Among 9 films that contain indium, I looked for one with an ionisation energy of 5.42 eV, within 0.05 eV, calculating the ionisation energy with r2SCAN in the unnamed plane-wave code for one candidate at a time. The structures were not relaxed in these calculations but had been relaxed with PBE before.

For each candidate, the band gap has been calculated previously and is given in the following table.

```
candidate	crystal structure	film	band gap (eV)
GaInBAs3(11-20)	P3m1	3.9 Å	1.81
GaIn4Sb5(11-20)	R3m	9.3 Å	0.90
InCuSe2(110)	I-42d	4.1 Å	1.40
GaIn4Bi5(100)	I-4m2	4.8 Å	0.70
Al2Ga2InSb5(11-20)	R3m	6.7 Å	0.34
AlInO3(11-20)	R3m	6.6 Å	2.06
ScInN2(11-20)	R-3m	6.5 Å	0.25
In3Cu5O4(100)	P2	4.5 Å	0.52
GaInAs2(11-20)	R3m	8.4 Å	1.25
```

To choose the next candidate, I relied on earlier results for films that contain indium: those with a larger band gap mostly show a higher ionisation energy.

The first calculation, for AlInO3(11-20), gave 6.77 eV. The result being too high, the next candidate was GaIn4Sb5(11-20), which has a smaller band gap (0.90 eV). It gave 4.80 eV. A straight line through the last two results puts the target at a band gap of about 1.27 eV. Of the candidates left, GaInAs2(11-20) comes nearest, at 1.25 eV, and it gave 5.20 eV. From a linear estimate through the last two results, a band gap of about 1.44 eV would be needed. The nearest candidate left was InCuSe2(110), at 1.40 eV, giving 5.41 eV. This is the crystal sought. The search took four runs in total.